### A search over the strain along [100] under uniaxial stress for the uniaxial stress of SiGe3 (P-4m2)

Using PET-OMat-S as run in UPET, calculations are performed for SiGe3 (P-4m2) at several values of the strain along [100] under uniaxial stress until its uniaxial stress lies within 0.200 GPa of 0.743 GPa. Runs can be carried out only at -1.5, -0.75, +0.75 and +1.5 %, so the answer has to be found among these settings.

The first calculation, at +1.5 %, gives 1.701 GPa. So far the value is too high. Since more stretching needs more tensile stress, the next setting should lie on the side that corrects this, and -0.75 % was chosen. It gave -0.940 GPa.

A linear estimate from the last two points puts the target at roughly +0.68 %. The next run is therefore made at +0.75 %, the nearest available setting, and gives 0.875 GPa. With this result the target of 0.743 GPa is met within the tolerance, and the search ends.

All runs described in this section appear in the following table, listed in the sequence in which they were made.

\begin{tabular}{lr}
\hline
strain (\%) & uniaxial stress (GPa) \\
\hline
1.5 & 1.701 \\
-0.75 & -0.940 \\
0.75 & 0.875 \\
\hline
\end{tabular}